## Finding the strain along [110] under uniaxial stress that gives Pt (fcc) a chosen product of resistivity and mean free path

PBEsol calculations in the unnamed code are used to find the strain along [110] under uniaxial stress at which the product of resistivity and mean free path of Pt (fcc) equals 3.48 ×10⁻¹⁶ Ω m² to within 0.01 ×10⁻¹⁶ Ω m². Runs are available at -2.4, -1.6, -0.8 and 0 % and at no other settings.

Starting at 0 %, we get a result of 3.42 ×10⁻¹⁶ Ω m².

With the starting setting at the edge of what is available and its result below the target, the search can only proceed in one direction. It moves to −1.6 %, where the calculation returns 3.48 ×10⁻¹⁶ Ω m². With this result inside the tolerance, we stop after two runs.